**Finding the pressure that gives GaN (zinc blende) the maximum zone-centre phonon frequency without LO shift we want**

We want to find the pressure at which GaN (zinc blende) has a maximum zone-centre phonon frequency without LO shift of 518.51 cm⁻¹, give or take 1.00 cm⁻¹. To get there, we run PBE in Quantum ESPRESSO 7.5. We can only run it at 0, 1.5, 3 and 4.5 GPa, so those are the settings to pick from.

Starting at 4.5 GPa, we get 537.60 cm⁻¹.

Here the first run already used the outermost setting and landed too high. With only one side left to try, we take 1.5 GPa, and the result is 524.72 cm⁻¹.

From a straight line through the last two runs, the target should be around 0.1 GPa. We run at 0 GPa, the nearest available setting, and get 517.97 cm⁻¹.

This result meets the target within the tolerance, and with three runs made, we're finished.

Putting all of those runs in one place, in order, gives the following table.

```
pressure (GPa)  max. phonon at Γ, no LO shift (cm⁻¹)
4.5                                           537.60
1.5                                           524.72
0                                             517.97
```